Which of 9 films with (100) faces has an ionisation energy of 4.77 eV, within 0.10 eV? The ionisation energy is calculated with HSE06 in VASP 6.6.1 for one candidate at a time. Prior to the calculations, r2SCAN was used to relax the crystal structures. Values of the band gap for all candidates are available from earlier calculations and appear below.

```
candidate         crystal structure             film  band gap (eV)
Sn4PbTe4Se(100)              I4/mmm            8.8 Å            0.9
SnPb2Te2Se(100)                Imm2            4.4 Å            1.4
Ge(100)                    P4_32_12  5.9 Å, H-capped            2.0
ZrO2(100)                  P4_2/mnm            9.7 Å            5.6
HfNbO4(100)                 P-42_1m            9.6 Å            1.0
Sc2O3(100)                     C2/m           22.5 Å            5.5
Zn5TeS4(100)                  I-4m2            5.9 Å            2.3
Al4InSb4P(100)                  I-4           19.2 Å            1.1
Sr2Ca2BiSbO(100)               I4mm            9.5 Å            0.5
```

The choice is guided by earlier results for films with (100) faces: in these, a larger band gap mostly comes with a higher ionisation energy. Calculated first, Zn5TeS4(100) gives 5.56 eV. Since the result is too high, the next candidate has a smaller band gap. This is SnPb2Te2Se(100), at 1.4 eV, and it gives 4.73 eV. Since this is within the tolerance of the target value, this crystal is the one that was looked for, found after two runs.